Cs2Pb2Br3Cl3 (P-4m2): choosing the pressure to reach a target band gap

We want to find the pressure at which Cs2Pb2Br3Cl3 (P-4m2) has a band gap of 1.60 eV, give or take 0.02 eV. The runs use PBEsol in the unnamed code. Only the settings 0, 1, 2 and 4 GPa can be computed, and the search is restricted to these values.

The search begins at 2 GPa, with a result of 1.28 eV. This is too low, and one run does not tell us which way to go, so a second run is made at 4 GPa. It gives 1.24 eV.

We reverse direction and run at 1 GPa, which gives 1.44 eV. We need to go further in the same direction, and 0 GPa gives 1.61 eV. This meets the target of 1.60 eV within the tolerance, so no further runs are needed.